Which of 9 crystals of three elements reaches a maximum zone-centre phonon frequency without LO shift of 523.8 cm⁻¹, to within 10.0 cm⁻¹? Candidates are calculated in turn with PET-OMat-S in UPET 0.3.1.

Values of the mean nearest-neighbour distance, known from earlier calculations, are given for each candidate in the table below.

```
candidate     structure  mean nearest-neighbour distance (Å)
NiCuSi     half-Heusler                                2.351
CsAu2Br3           Cmcm                                2.848
NiCu2Pt            C2/m                                2.554
Be3BiP             Pmm2                                2.283
TaPbTe3        P6_3/mmc                                2.966
NiSiGe         P6_3/mmc                                2.545
Al4CuIr5         P4/mmm                                2.574
Si5GeC4              Cm                                1.858
HfNiSi4            R-3m                                2.394
```

Within crystals of three elements, those with a larger mean nearest-neighbour distance have mostly shown a lower maximum zone-centre phonon frequency without LO shift in earlier results, and the selection follows this rule. The first candidate is NiSiGe, with a maximum zone-centre phonon frequency without LO shift of 285.0 cm⁻¹. With the result below the target, the search moves to a smaller mean nearest-neighbour distance and takes Be3BiP (2.283 Å), which gives 474.7 cm⁻¹. A value that is too low calls for a smaller mean nearest-neighbour distance, so Si5GeC4, whose mean nearest-neighbour distance is 1.858 Å, is calculated next, giving 886.3 cm⁻¹. After three runs, the search stops short of its aim. The accumulated results and the guiding rule place the mean nearest-neighbour distance of the wanted crystal between 1.858 Å and 2.283 Å. None of the remaining candidates lies in that interval, and the nearest value obtained was 474.7 cm⁻¹, for Be3BiP.